# Finding the strain along [001] under uniaxial stress that gives Co3PtSi2Ge2 (Pm) a chosen transverse strain

Our task concerns Co3PtSi2Ge2 (Pm). We look for the strain along [001] under uniaxial stress at which its transverse strain is −0.646 %, within 0.070 %. The calculations use PBEsol and run in CP2K. Keep in mind that only a few settings are available. They are -2, -1, +1 and +2 %.

Let us start with −2 %. The result is 0.752 %. The current value is too high. Here the physics helps, since a crystal that is stretched in one direction usually shrinks across it. The next setting is therefore −1 %. It gives 0.365 %. A linear estimate from the last two runs points to about +1.6 %. We cannot use that exact value. The closest setting is +2 %, and it gives −0.658 %. The result is close enough to the target of −0.646 %. We can stop the search now.